Goal: find, among 14 crystals of four elements, a crystal whose effective electron mass is 0.42 mₑ within 0.05 mₑ. Calculations use PBE in the unnamed code, one candidate at a time. From earlier runs, the band gap of each candidate is as follows.

| candidate | band gap (eV) |
|---|---|
| Zr2SiGeO8 (I-4) | 3.986 |
| SrCaTi2O6 (Pmm2) | 2.077 |
| AlGa2In3N6 (Cm) | 0.586 |
| ScGaAu2S4 (P-3m1) | 0.811 |
| KScTi2O6 (Fm-3m) | 1.151 |
| GaInCu2O4 (P-3m1) | 0.335 |
| Ba2ZrTiO6 (Pmm2) | 2.382 |
| CsAu3AsCl (P3m1) | 0.613 |
| Si3GeSn2C4 (P1) | 0.816 |
| MgAlInS4 (Imma) | 1.679 |
| Al4GaAs4P (R3m) | 1.257 |
| LaYAl2O6 (R32) | 4.540 |
| ZnBe3Hg2Te6 (P3m1) | 0.579 |
| Zn2Cd3Se2S3 (Cm) | 0.938 |

Within crystals of four elements, earlier results mostly pair a larger band gap with a larger effective electron mass. The selection follows this. The search starts with Ba2ZrTiO6, whose effective electron mass comes out at 0.74 mₑ. The result lies above the target, so the search moves to a smaller band gap. MgAlInS4, at 1.679 eV, gives 0.37 mₑ. Found it. This crystal meets the tolerance after two runs.